The aim is the thickness of a film with (110) faces giving InP (zinc blende) an ionisation energy of 5.422 eV, within 0.010 eV, found by LDA calculations in SIESTA. The calculations use structures relaxed earlier with PBEsol. Results are available solely for 4.2, 8.4, 12.5 and 16.7 Å.

The search starts at 8.4 Å, with 5.270 eV. This is too low, and the direction is not yet known, so a second run is made at 4.2 Å, giving 5.422 eV. This meets the target within the tolerance and concludes the search.